Which of 11 crystals that contain aluminium has a formation energy of -0.463 eV/atom, within 0.080 eV/atom? The formation energy is calculated for one candidate at a time with SevenNet-0 in SevenNet.

For each candidate the mean atomic mass is known beforehand:

```
candidate     structure  mean atomic mass (u)
AlAuTe2             R3m                119.79
TaAlSiGeO8        I-4m2                 36.39
Al2Ga9InN12          Cm                 40.18
ScAl2GaSb4       P4/mmm                 81.96
Zn2Al2O5       P6_3/mmc                 29.41
LaAl3Ag            I4mm                 65.55
Al3GaSb2As2        P3m1                 68.00
AlCu3        Cu3Au type                 54.41
AlSbAsP            P3m1                 63.66
Al4Cd              R-3m                 44.07
Al3CoCu            P3m1                 40.69
```

For crystals that contain aluminium, earlier results indicate that the formation energy mostly rises with the mean atomic mass: a higher mean atomic mass usually means a higher formation energy. This informs the selection.

1. Al4Cd is taken first and gives 0.051 eV/atom.
2. Too high, so the search turns to a lower mean atomic mass, choosing Zn2Al2O5 (29.41 u), which gives -2.262 eV/atom.
3. From the last two results, a linear estimate gives a mean atomic mass of about 40.81 u. The closest candidate left is Al3CoCu (40.69 u), which gives -0.424 eV/atom.

This crystal meets the criterion, and the search concludes after three runs.